Search over biaxial strain in the (0001) plane for the target density of GaInSeS (P-6m2)

The question is which biaxial strain in the (0001) plane gives GaInSeS (P-6m2) a density of 4.792 g/cm³, within 0.010 g/cm³. It was answered by calculations with PET-MAD-S 1.6+D3(BJ) in UPET 0.3.1. Bear in mind that we can only look at -2, -1, 0, +1 and +2 %, since those are the settings for which runs can be done here.

The first run, at +1 %, gives 4.830 g/cm³. The value so far is too high. Since stretching a crystal usually lowers its density, the next setting to try is +2 %, which gives 4.769 g/cm³. No setting reaches the target within the tolerance. The target of 4.792 g/cm³ lies between the results for +1 % and +2 %, which are neighbours, but neither is close enough. The nearer one is +2 %, with 4.769 g/cm³. A straight line between the two results would hit the target at about +1.6 %.